Which biaxial strain in the (0001) plane brings the volume per atom of SrZn2Sb2 (P-3m1) to 28.42 Å³ within 0.08 Å³? Runs with PBE in VASP 6.6.1 answer this. Calculations exist for 0, +1.5, +3 and +4.5 % and for no other settings.

At 0 %, the first run gives 27.93 Å³.

So far the result is too low. We know that stretching a crystal usually gives it more volume. This points to +3 %, which gives 28.99 Å³.

A straight line through the last two points gives about +1.4 %. The nearest available setting is +1.5 %. It yields 28.46 Å³.

That is close enough to 28.42 Å³. The search stops after three runs.